### Search among crystals that contain antimony for a given mean nearest-neighbour distance

Sought: a crystal, out of 13 crystals that contain antimony, whose mean nearest-neighbour distance is within 0.0500 Å of 2.6020 Å. Method: rev-vdW-DF2. Program: VASP. One candidate per run. Each candidate is listed with its mean atomic mass, which is already known.

\begin{tabular}{lr}
\hline
candidate & mean atomic mass (u) \\
\hline
BiSb3Te4Se2 (Pm) & 124 \\
GeSnSb2Se5 (R3m) & 92 \\
Bi3SbTe4Se2 (Pm) & 142 \\
Al2In2SbN3 (P3m1) & 56 \\
ScNiSb (half-Heusler) & 75 \\
Sb2AsS2 (C2/m) & 77 \\
B5SbP6 (Amm2) & 30 \\
HgSbAs (R3m) & 132 \\
Pb4Sb2Te2S5 (R-3m) & 114 \\
InBSbAs (R3m) & 81 \\
SbTeBr (P-6m2) & 110 \\
B2SbP3 (Cmcm) & 39 \\
B3SbN2 (C2/m) & 30 \\
\hline
\end{tabular}

Among crystals that contain antimony, a higher mean atomic mass mostly goes with a larger mean nearest-neighbour distance, according to earlier results. The choice of the next candidate follows this trend. The first candidate is Bi3SbTe4Se2. Its mean nearest-neighbour distance comes out as 3.0419 Å. The result is too high. SbTeBr, with a lower mean atomic mass of 110 u, follows and gives 3.1414 Å. The result for SbTeBr moved away from the target, against the rule of thumb. The mean atomic mass is therefore not all that counts. The search continues. Since the result exceeds the target, the search turns to ScNiSb, whose mean atomic mass is lower, at 75 u. Its result is 2.6329 Å. This meets the target within the tolerance, and the search among the crystals ends here.